The question addressed here is what strain along [001] under uniaxial stress gives GaAs (zinc blende) a density of 5.20 g/cm³, within 0.01 g/cm³. It is answered by a sequence of SCAN calculations in GPAW. Calculations are available only at the following settings: 0, +1.5, +3 and +4.5 %.

A first calculation at +1.5 % returns 5.23 g/cm³. So far the result is too high. It is known that stretching a crystal usually lowers its density. The search therefore moves to +3 %, which yields 5.20 g/cm³. The deviation from the target is within the tolerance, and the search stops here.